**Search over thickness of a film with (10-11) faces for the density of states near the Fermi level of Zr3O2 (R-3c)**

Calculations with PBEsol in CP2K determine the thickness of a film with (10-11) faces at which the density of states near the Fermi level of Zr3O2 (R-3c) comes to 0.59 states/eV per atom, within 0.01 states/eV per atom. Structures used here come from an earlier relaxation with r2SCAN. The available settings are limited to 6.9, 9.2, 11.5 and 13.8 Å.

Starting at 6.9 Å gives a value of 0.69 states/eV per atom.

With the extreme setting, the first result was too high. The search therefore continued on the one remaining side with 11.5 Å, which gave 0.54 states/eV per atom.

The results at 6.9 Å and 11.5 Å bracket the target. At 9.2 Å, between them, the value is 0.59 states/eV per atom.

This lies within the tolerance of the target, so the search ends.